Among 13 crystals of three elements, one is sought whose effective electron mass equals 0.382 mₑ, to within 0.010 mₑ. Candidates are calculated one after another with GLLB-SC, using GPAW. The calculations rest on crystal structures obtained beforehand by relaxation with r2SCAN.

For each candidate the band gap is known from prior calculations, as set out below.

\begin{tabular}{lr}
\hline
candidate & band gap (eV) \\
\hline
MgHgS2 (R3m) & 1.830 \\
ZnBe2F6 (C222) & 10.873 \\
Na2Zn2O3 (P4\_32\_12) & 3.530 \\
Na4Br3Cl (Pm-3m) & 8.223 \\
Si3GeO8 (C2/m) & 6.553 \\
AlGa3O6 (R3) & 5.762 \\
Cd2PbSe3 (P3m1) & 1.831 \\
K2SeBr6 (Fm-3m) & 2.970 \\
K2SnBr6 (Fm-3m) & 2.690 \\
MgCd5S6 (P31m) & 2.927 \\
MgGeAs2 (I-42d) & 1.613 \\
SrCa2N2 (P-3m1) & 3.626 \\
SiGe3O8 (P2) & 4.803 \\
\hline
\end{tabular}

In crystals of three elements, a larger band gap has usually been associated with a larger effective electron mass. This observation, limited to crystals of three elements, guides the order in which candidates are examined.

The first calculation concerns K2SeBr6 and yields an effective electron mass of 0.404 mₑ.

This result is too high, so a crystal with a smaller band gap is taken next: K2SnBr6, whose band gap is 2.690 eV. It gives 0.378 mₑ.

The result matches the target of 0.382 mₑ, so this crystal is the one sought, found after two runs.